**Control of band gap in LiMgN (Pnma) by biaxial strain in the (100) plane**

This memo describes a search for the biaxial strain in the (100) plane at which LiMgN (Pnma) has a band gap of 2.28 eV, with a tolerance of 0.01 eV. The calculations use LDA in GPAW. All crystal structures had been relaxed with PBEsol before the present calculations were made. Calculations are available only at the following settings: -4.5, -3, -1.5 and 0 %.

The starting point is 0 %. The result there is 2.35 eV. The first run used the setting at one end of the available range, and its result was too high. Only settings on one side therefore remain, and the next run uses −3 %. It gives 2.20 eV. Drawing a straight line through the two most recent results gives an estimate of about −1.4 %. At −1.5 %, the nearest setting available, the value is 2.28 eV. The result is close enough to the target, and the search stops after three runs.